Among 11 crystals that contain silicon, one with a maximum zone-centre phonon frequency without LO shift of 597.0 cm⁻¹ is sought. The tolerance is 20.0 cm⁻¹. Calculations run one by one with CP2K and optB88-vdW. The following table shows the mean nearest-neighbour distance for each candidate. The values come from earlier calculations.

```
candidate,structure,mean nearest-neighbour distance (Å)
YAl2Si2,P-3m1,2.599
CrSi2,P6_222,2.477
SiGeO4,Cmmm,1.824
HfSiGe,Fdd2,2.698
NiSi2,fluorite,2.368
IrRuSiGe,P4mm,2.577
HfSiC2,R3m,1.970
Si2Ge3Sn,Imm2,2.464
Si2GeC,Pmm2,2.109
HfSi,Cmmm,2.707
SiC,zinc blende,1.895
```

The choice of candidate follows a rule for crystals that contain silicon. In earlier results, a larger mean nearest-neighbour distance mostly came with a lower maximum zone-centre phonon frequency without LO shift.

The first candidate is SiGeO4. Its maximum zone-centre phonon frequency without LO shift comes out as 854.5 cm⁻¹. This is above the target. The next candidate should have a larger mean nearest-neighbour distance. The choice is Si2GeC (2.109 Å), which gives 587.9 cm⁻¹. The crystal matches the target within the tolerance. No further candidates are needed.